### Which of the crystals of three elements has the wanted effective electron mass

Out of 15 crystals of three elements, we want the one with an effective electron mass of 0.383 mₑ, within 0.010 mₑ. Calculations use WC in FLEUR and treat one candidate at a time. The crystal structures had been relaxed with PBE before these calculations.

From earlier calculations we have the following values of band gap for the candidates.

| candidate | band gap (eV) |
|---|---|
| Al2PN (P-4m2) | 1.29 |
| Al2GaP3 (P3m1) | 1.47 |
| Al2AsP (R3m) | 1.30 |
| YAlN2 (R-3m) | 0.65 |
| YAlO3 (cubic perovskite) | 2.79 |
| Sc4GaN5 (C2/m) | 0.40 |
| RbPbBr3 (cubic perovskite) | 1.66 |
| GaBP2 (R3m) | 0.39 |
| LaScO3 (P-3m1) | 2.96 |
| Cs2IF (P4/mbm) | 3.15 |
| Ge2PbTe3 (P-3m1) | 0.49 |
| PbZrO3 (I4/mcm) | 2.08 |
| RbMgF3 (cubic perovskite) | 6.82 |
| GaInO3 (P6_3/mmc) | 1.20 |
| TiGeO4 (Pmmm) | 1.25 |

Among crystals of three elements, a larger band gap has so far mostly gone with a larger effective electron mass. This guides the choice of the next candidate.

For Ge2PbTe3, the first crystal we calculate, the effective electron mass is 0.101 mₑ.

As the value falls short of the target, the next candidate is chosen with a larger band gap. This is RbPbBr3 (1.66 eV), which yields 0.213 mₑ.

A linear estimate from the last two points suggests a band gap near 3.44 eV. The closest remaining candidate is Cs2IF, at 3.15 eV, which gives 0.380 mₑ.

We have found the crystal we were looking for, after three runs.